This report covers a search for the biaxial strain in the (001) plane that gives TiTa (Cmmm) a density of 10.762 g/cm³ within 0.010 g/cm³, based on rSCAN calculations in VASP. Calculations are restricted to the settings 0, +1, +2 and +3 %.

A first run at 0 % gives a value of 10.866 g/cm³. Status: the value is too high. It is known that stretching a crystal usually lowers its density. Setting +1 % lies on the side this indicates, and its result is 10.795 g/cm³.

The value moved toward the target without reaching it. A run further on, at +2 %, yields 10.726 g/cm³. Neither +1 % nor +2 % gives a result within tolerance, although the target of 10.762 g/cm³ lies between them and no setting exists in between. The better of the two is +1 %, at 10.795 g/cm³. A linear estimate places the target at approximately +1.5 %.